## Control of minimum direct gap in NaLiNb2O6 (R3) by biaxial strain in the (0001) plane

Using GPAW at the HSE06@PBE level, we search for the biaxial strain in the (0001) plane at which NaLiNb2O6 (R3) attains a minimum direct gap of 4.960 eV, to within 0.010 eV. The crystal structures had previously been relaxed with PBEsol. No settings other than 0, +1.2, +2.4 and +3.6 % were included in the calculations.

At 0 %, the first run returns 5.098 eV. With the extreme setting yielding an excessive value in the first run, the remaining candidates all lie on a single side. The subsequent calculation at +2.4 % returns 4.967 eV. The target is reproduced within the tolerance, and the search terminates at this point.